Our goal is a band gap of 5.209 eV, within 0.200 eV, among 14 crystals that contain indium. We compute the band gap of one candidate after another with HSEsol in VASP 6.6.1. All structures here are relaxed beforehand with PBE.

We already know the mean atomic mass of every candidate, as the table shows.

```
candidate,structure,mean atomic mass (u)
La2GaInO6,R-3,55.84
InBi2N3,P-3m1,95.80
GaInP2,P3m1,61.62
ScGa2InO6,R3,39.52
GaIn3P4,Pm,67.26
GaInSbN,P222_1,80.08
InBiO2,P6_3/mmc,88.95
AlIn5Sb4P2,P3m1,95.84
GaInBiAs,P3m1,117.11
YSc2InN4,I-4m2,43.71
Sc2AlInN4,P3m1,35.97
ScAlGaInO6,R3,35.25
ScInSi2O7,C2,29.81
In2TeS,Pmn2_1,97.32
```

Earlier results for crystals that contain indium show that those with a higher mean atomic mass mostly have a smaller band gap. We use this to guide the choice.

Our first choice, GaInBiAs, yields 0.000 eV.

That is too low, so we turn to a crystal with a lower mean atomic mass: YSc2InN4, with 43.71 u. It gives 1.759 eV.

Too low. A lower mean atomic mass should help, so we try ScInSi2O7 (29.81 u) and get 5.139 eV.

So this is the crystal we want. The search takes three runs in total.